Selecting from films with (110) faces by ionisation energy

Sought is the one among 11 films with (110) faces whose ionisation energy equals 5.2 eV within 0.1 eV. Each candidate is calculated in turn with HSE06 using VASP. Before these calculations, all structures had been relaxed with PBEsol. Earlier calculations give the following values of band gap for the candidates.

| candidate | crystal structure | film | band gap (eV) |
|---|---|---|---|
| Lu2Si2O7(110) | C2/m | 10.6 Å | 5.8 |
| ZrPtSn2Te8(110) | – | 11 Å, Zr at the surface | 0.4 |
| CdS(110) | zinc blende | 10.3 Å | 2.6 |
| SnS(110) | rock salt | 8.1 Å | 1.3 |
| MgO(110) | rock salt | 22.3 Å | 3.6 |
| GeS2(110) | I-42d | 9.8 Å | 3.1 |
| ZrNF(110) | half-Heusler | 9.1 Å | 4.1 |
| Ca2ZnN2(110) | I4/mmm | 10.0 Å | 1.9 |
| AlCuTe2(110) | I-42d | 4.2 Å | 2.5 |
| NaBr(110) | rock salt | 8.4 Å | 4.9 |
| CuCl(110) | zinc blende | 5.6 Å | 3.0 |

Earlier results for films with (110) faces show that those with a larger band gap mostly also have a higher ionisation energy. This guides the choice of candidates. The first candidate is GeS2(110), with an ionisation energy of 7.4 eV. Too high. Moving to a smaller band gap, the next choice is ZrPtSn2Te8(110) (0.4 eV), which yields 5.2 eV. Since the result falls within the tolerance of the target, this crystal is the answer and the search ends.